We run PySCF with PBEsol at several values of the strain along [110] under uniaxial stress until the minimum direct gap of ZrHfN2F2 (P-4m2) lies within 0.02 eV of 3.69 eV. The setup permits runs at 0, +1, +2 and +3 %. No intermediate or further settings enter the calculation.

We start at 0 % and obtain 3.72 eV. The first run uses the outermost setting and returns a value that is too high, so every remaining candidate lies on one side of it. The next run uses +1 % and gives 3.68 eV. With this result inside the tolerance around the target of 3.69 eV, the search concludes after two runs. We interpolate between the runs and find 3.69 eV at about +0.75 %.